At which biaxial strain in the (100) plane does the maximum atomic spin moment of CoNiRu (P2_1/m) reach 1.09 μB, within 0.01 μB? We answered this with calculations using PBEsol in the unnamed plane-wave code. Calculations are available only at 0, +0.5, +1 and +1.5 %, so the answer is limited to these settings.

We started at +1.5 %, which gives 1.16 μB. With the first run at an extreme setting giving too high a value, there was only one way to go, and +1 % was run next, giving 1.12 μB. A straight line through the last two runs reaches the target at about +0.62 %. The nearest available setting is +0.5 %, which gives 1.09 μB. That is close enough to the target, 1.09 μB, and the search stops here after three runs.